### Matching a wanted Fermi velocity among crystals of space group R-3m

Which of 11 crystals of space group R-3m has a Fermi velocity of 7.749 ×10⁵ m/s, within 0.300 ×10⁵ m/s? We calculate the Fermi velocity of one candidate at a time with WC in SIESTA 5.4.2.

The following table gives the known mean atomic mass of each candidate.

```
candidate	mean atomic mass (u)
Hf2AlC	99.0
InCu	89.2
SiSn	73.4
Ti2AlC	33.7
Sr2N	63.1
GaInBi2	150.6
Cd2NF	64.5
AlCo	43.0
Nb2AlC	56.2
ZrVC2	41.5
HgSbSe2	120.1
```

Among crystals of space group R-3m, a higher mean atomic mass mostly goes with a higher Fermi velocity, according to earlier results. The search uses this to pick its next candidate. We begin with Nb2AlC, which gives 4.142 ×10⁵ m/s. To raise the value, we try Hf2AlC, with a mean atomic mass of 99.0 u, which is higher. It returns 5.460 ×10⁵ m/s. Too low. We turn to HgSbSe2, whose mean atomic mass is higher at 120.1 u, and obtain 7.344 ×10⁵ m/s. Since the value lies below the target, we choose GaInBi2 for its higher mean atomic mass, 150.6 u. Its result is 9.709 ×10⁵ m/s. Here the trail runs out. To reach 7.749 ×10⁵ m/s, the crystal should have a mean atomic mass between 120.1 u and 150.6 u, judging by the results so far and the rule that steers the search. None of the remaining candidates lies in that range. The nearest result comes from HgSbSe2, which reaches 7.344 ×10⁵ m/s.